Here's the question. At what biaxial strain in the (001) plane does the density of Cr3WO12 (Pm) reach 4.49 g/cm³, within 0.01 g/cm³? We answer it with rev-vdW-DF2 calculations in VASP 6.6.1. The choices are 0, +1.2, +2.4 and +3.6 %. Those are the only settings we can run.

The first run is at 0 %, and it gives 4.60 g/cm³. The last value was too high. We know stretching a crystal usually lowers its density. That tells us the side to search. +2.4 % is next, and it gives 4.53 g/cm³. Put a straight line through those two points. The target sits at roughly +3.8 %. We run +3.6 %, the nearest setting, and get 4.49 g/cm³. That is within the tolerance. We stop here.